For WMoSe4 (single layer), the strain along the line at right angles to a shortest lattice vector under uniaxial stress is varied until the minimum direct gap comes to 1.577 eV within 0.010 eV, with each run calculated by GFN1-xTB in tblite. For now, the runs are limited to the settings 0, +1.2, +2.4 and +3.6 %.

Starting at 0 %, the calculation gives 1.642 eV. Starting from an end setting gave a result that is too high. The search therefore proceeds in the one direction left open, to +1.2 %, where the result is 1.576 eV.

The target is reached at +1.2 %, with 1.576 eV. In total, two runs were needed. An interpolation between the runs gives about +1.18 % for exactly 1.577 eV.